The task was to set the pressure so that HfTi2TaSi4 (Pmm2) had a volume per atom of 15.25 Å³, within 0.04 Å³. Calculations with MACE-MPA-0 in MACE answered it. Runs were possible only at 0, 3, 6 and 9 GPa.

The search began at 0 GPa, which gave 15.62 Å³. The current value was too high. The next step followed from the fact that pressure lowers the volume per atom. We chose 3 GPa. It gave 15.28 Å³. This lay within the tolerance of the target, so we stopped.